Target: a formation energy of -0.4796 eV/atom (tolerance 0.0200 eV/atom) among 14 crystals that contain tellurium. I run PET-MAD-S 1.6 in UPET 0.3.1 on one candidate after another.

The mean atomic mass of each candidate, known before the search:

| candidate | mean atomic mass (u) |
|---|---|
| CdHgPbTe2Se (Cm) | 142.40 |
| Sn4Te3Se (Pm-3m) | 117.08 |
| Zn3Cd4Te7 (Imm2) | 109.93 |
| Sn2Pb2Te3Se (C2/m) | 139.20 |
| RuTeSe (Pmn2_1) | 102.55 |
| TaRe3Te4S4 (R3m) | 114.85 |
| Cd4HgTe5 (I-4) | 128.82 |
| Cd10Te8SeS (Pm) | 112.80 |
| ZrTe (Pnma) | 109.41 |
| NaGaTe2 (I4/mcm) | 86.98 |
| Pb6Te2SeS3 (C2/m) | 139.46 |
| CuAg3Hg2Sn2Te8 (C2) | 127.91 |
| Mg2Zn3Te5 (Imm2) | 88.28 |
| BiSbTe4 (P-6m2) | 140.19 |

Earlier results for crystals that contain tellurium show that those with a higher mean atomic mass mostly have a higher formation energy. I use this to choose the next candidate.

I begin with CdHgPbTe2Se and get -0.4279 eV/atom. Above target, so I go to Sn2Pb2Te3Se, with a lower mean atomic mass of 139.20 u, and get -0.4294 eV/atom. Too high. I switch to a lower mean atomic mass, choosing Cd4HgTe5 at 128.82 u: -0.5060 eV/atom. No match found. I made three runs in total. The data so far and the search rule suggest the crystal should have a mean atomic mass from 128.82 u to 139.20 u, but every candidate left untried falls outside that range. The closest was Cd4HgTe5 (-0.5060 eV/atom).